We look for the strain along [0001] under uniaxial stress that brings the mean nearest-neighbour distance of Ga2O3 (R-3c) to 1.918 Å, with a tolerance of 0.001 Å. The calculations use LDA as implemented in SIESTA 5.4.2. Runs are only possible at the following settings: -2, -1, 0, +1 and +2 %.

Our first run is at 0 % and gives 1.922 Å.

So far the value is too high. Since stretching a crystal usually moves its atoms apart, the next run moves to the side that this points to, with -2 %, and gives 1.918 Å. With the result inside the tolerance around the target of 1.918 Å, the search is complete.